Li3As (Fm-3m): determination of the thickness of a film with (110) faces required for a specified minimum direct gap

The task is to find the thickness of a film with (110) faces at which the minimum direct gap of Li3As (Fm-3m) reaches 1.26 eV, to within 0.02 eV. Calculations with vdW-DF in SIESTA 5.4.2 are used to answer it. Before these calculations, all structures had been relaxed using PBE. For this study, calculations are possible at 6.5, 10.8, 15.2 and 19.5 Å and at no other setting.

Starting at 6.5 Å, the value obtained is 0.82 eV. Starting from an extreme setting produced a value that is too low, so every remaining candidate lies on the opposite side. Running 15.2 Å next yields 1.25 eV. That is close enough to the target, and the search stops at this point.